For In2AsP (R3m), we seek the strain along [0001] under uniaxial stress that brings the minimum direct gap to 0.445 eV, allowing a deviation of 0.006 eV. The values come from VASP 6.6.1 calculations with r2SCAN. Calculations are available at -1, -0.5, 0, +0.5 and +1 % and at no other settings.

The search opens with a run at 0 %, which gives 0.473 eV. With only one value, and that one above the target, the direction of the next step is not yet known. A run at +1 % is therefore added, giving 0.409 eV. Fitting a straight line to the last two runs gives an estimate of about +0.44 % for the target. With +0.5 % as the nearest available setting, the result is 0.442 eV. That is close enough to the target of 0.445 eV, so no further run is needed.

For reference, the table below lists every run in the sequence in which it was made.

```
strain (%)	minimum direct gap (eV)
0	0.473
1	0.409
0.5	0.442
```